We want to know at which pressure the maximum zone-centre phonon frequency without LO shift of ZnHgTeS (R3m) comes to 410 cm⁻¹, give or take 2 cm⁻¹. The calculations were done with Stillinger-Weber in LAMMPS 22 Jul 2025. Keep in mind that we can run it at 0, 2, 4, 6 and 8 GPa, and at no other setting.

Starting at 0 GPa, the result was 400 cm⁻¹. The first run was at one end of the available settings, and its result came out too low. That leaves only the settings on one side, so the next run used 4 GPa, which gives 418 cm⁻¹. A linear estimate from the last two runs gives about 2.2 GPa. The next run was therefore at 2 GPa, the nearest available setting, with a result of 410 cm⁻¹. This result is close enough to 410 cm⁻¹, so no further runs are needed. The search took three runs in total.

The table below lists every run from the steps above, in the order they were done.

| pressure (GPa) | max. phonon at Γ, no LO shift (cm⁻¹) |
|---|---|
| 0 | 400 |
| 4 | 418 |
| 2 | 410 |